Exercise: which of 13 crystals that contain oxygen has a bulk modulus of 41.8 GPa, within 5.0 GPa? The bulk modulus is calculated with MACE-MPA-0 in MACE 0.3.16, one candidate at a time. Each candidate's formation energy is known from earlier calculations and is shown in the table.

```
candidate,formation energy (eV/atom)
Y2TaNbO8 (P1),-3.257
SrTiO3 (cubic perovskite),-3.296
Mg4HfSnO8 (C2/m),-2.785
Mg2TiSiO6 (Cm),-2.868
Ca6Ge2SO (C2/m),-1.310
Li16Ta2As8O (R-3),-0.773
BPSO3 (P1),-1.825
Sc2HfGeO7 (Cm),-3.159
Ba3CdO4 (Pm-3m),-2.139
Ga4CO4 (Cmc2_1),-1.402
NbO2 (I4_1/a),-2.614
ZrSiN2O (Cc),-1.775
Zn2CdCuO4 (Pm),-1.163
```

Earlier results for crystals that contain oxygen show that those with a higher formation energy mostly have a lower bulk modulus. We use this to choose the next candidate. Start with SrTiO3. Its bulk modulus is 173.9 GPa. The result lies above the target. So we turn to Zn2CdCuO4, which has a higher formation energy of -1.163 eV/atom. Its value is 111.7 GPa. This is too high. So we pick a crystal with a higher formation energy: Li16Ta2As8O, with -0.773 eV/atom. It gives 38.7 GPa. This is the crystal sought. We found it after three runs.